Among 14 crystals of space group F222 that contain germanium, I looked for one with a density of 7.572 g/cm³ (within 0.100 g/cm³), calculating candidates one by one with PET-OMAD-S in UPET. The candidates and their known mean atomic masses are as follows.

```
candidate	mean atomic mass (u)
Sr10Si3Ge3	73.6
TiNbGe4	71.9
ScTaGe4	86.1
TiTaSi2Ge2	71.7
TiVSi2Ge2	50.0
TiVGe4	64.9
TiSiGe	49.5
ZrTiSi2Ge2	56.8
TaWSi2Ge2	94.4
TiNbSi2Ge2	57.0
ScNbGe4	71.4
HfTiSi2Ge2	71.3
GeSn5	111.0
TiTaGe4	86.6
```

The choice of the next candidate is guided by earlier results for crystals of space group F222 that contain germanium, in which a higher mean atomic mass mostly coincided with a higher density. Starting with TiNbSi2Ge2, the result is 6.351 g/cm³. Too low, so HfTiSi2Ge2 was next, as its mean atomic mass of 71.3 u is higher. The result was 7.557 g/cm³. This is the crystal in question, and the search ends after two runs.